For CuPSe (Pnma), the aim is to find the share of Cu replaced by Ag at which the formation energy becomes -0.106 eV/atom, within 0.003 eV/atom. This was done with r2SCAN, using VASP 6.6.1. I should say that runs are possible at 0, 25, 50, 75 and 100 % and at nothing in between.

At 50 %, the first calculation gave -0.115 eV/atom. This is below the target, but a single run doesn't show which way to move. A second run at 0 % gave -0.189 eV/atom. Since the last step took the result further from the target, the next run was at 75 %, in the opposite direction. It gave -0.100 eV/atom. The closest result comes from 75 %, at -0.100 eV/atom, and it still lies outside the tolerance. The target of -0.106 eV/atom sits between the results for 50 % and 75 %, two neighbouring settings, and a straight line between those results would reach it at about 65 %.